## Finding a crystal with the right effective electron mass among crystals that contain niobium

Among 12 crystals that contain niobium, which one has an effective electron mass of 0.81 mₑ, within 0.05 mₑ? We calculate the effective electron mass one candidate at a time with LDA in VASP 6.6.1. Earlier calculations provide the minimum direct gap for all of the candidates, collected in this table:

```
candidate   structure  minimum direct gap (eV)
NbAlSiGeO8      I-4m2                      3.8
Nb2O5            C2/m                      2.6
YNbSiGeS8       I-4m2                      0.8
NbSbC2            R3m                      1.3
NbCuO3           R-3c                      0.4
Sr2LaNbO6        Amm2                      1.8
CsCaHfNbO6      F-43m                      2.4
Li2NbSbO6          R3                      3.1
Li2NbVO6          R-3                      1.5
Na2TaNbO6        Amm2                      3.7
Na2TaNbO6      P4/mmm                      2.0
SrLiZrNbO6      F-43m                      2.3
```

Among earlier results for crystals that contain niobium, those with a larger minimum direct gap mostly have a larger effective electron mass, so that is what guides the choice here. Our first pick is Na2TaNbO6 (Amm2). It comes out at 2.03 mₑ. We're above the target, so we pick NbSbC2, whose minimum direct gap of 1.3 eV is smaller. That gives 0.40 mₑ. Drawing a straight line through the last two points, the target should sit near a minimum direct gap of 1.9 eV. The closest remaining candidate is Sr2LaNbO6, at 1.8 eV, which gives 0.51 mₑ. A straight line through the last two results puts the target at a minimum direct gap of about 3.2 eV. Among the candidates left, Li2NbSbO6 comes nearest with 3.1 eV, and it gives 0.81 mₑ. That settles it: this crystal is the one we were looking for.